# A search among crystals that contain mercury for a given elastic constant C13

The search covers 9 crystals that contain mercury, with a target elastic constant C13 of 37.07 GPa and a tolerance of 2.00 GPa. The elastic constant C13 of one candidate at a time is calculated with PBEsol in VASP. The mean nearest-neighbour distance of each candidate is known from earlier calculations and is listed below.

| candidate | structure | mean nearest-neighbour distance (Å) |
|---|---|---|
| Cd2HgSeS2 | I-4m2 | 2.5532 |
| GaHgO2 | P6_3/mmc | 2.0879 |
| HgPtS2 | P3m1 | 2.5984 |
| MgHgSe2 | P-6m2 | 2.6341 |
| In2HgS4 | I-4 | 2.4863 |
| CdHgO2 | R-3m | 2.0689 |
| Zn2HgS3 | P3m1 | 2.3654 |
| InHgO | P4/mmm | 2.4195 |
| MgHgTe2 | P4/mmm | 2.9815 |

Among crystals that contain mercury, those with a larger mean nearest-neighbour distance have mostly had a lower elastic constant C13 in earlier results, and the search uses this as a guide.

First, Cd2HgSeS2 is calculated. Its elastic constant C13 is 51.65 GPa. Since the value exceeds the target, a crystal with a larger mean nearest-neighbour distance is chosen next. This is MgHgSe2, at 2.6341 Å, which gives 37.00 GPa. The result agrees with the target of 37.07 GPa within the tolerance. The search ends with this crystal.